The aim is to find the biaxial strain in the (001) plane at which B7PN6 (I-4m2) has a mean nearest-neighbour distance of 1.621 Å, to within 0.001 Å. Calculations were carried out with PBEsol in VASP. Runs can be carried out at 0, +0.75, +1.5 and +2.25 % and at no other settings.

A first calculation at 0 % gives a value of 1.605 Å. So far the value is too low. It is known that stretching a crystal usually moves its atoms apart. The search therefore continues with +1.5 %, and the result is 1.617 Å.

The last two runs, joined by a straight line, point to approximately +2.00 %. At +2.25 %, the closest available setting, the value is 1.623 Å. Neither +1.5 % nor +2.25 %, the two neighbouring settings whose results enclose 1.621 Å, comes within the tolerance. The nearer result belongs to +2.25 % and amounts to 1.623 Å. A linear estimate between the two points gives about +2.00 % for the target.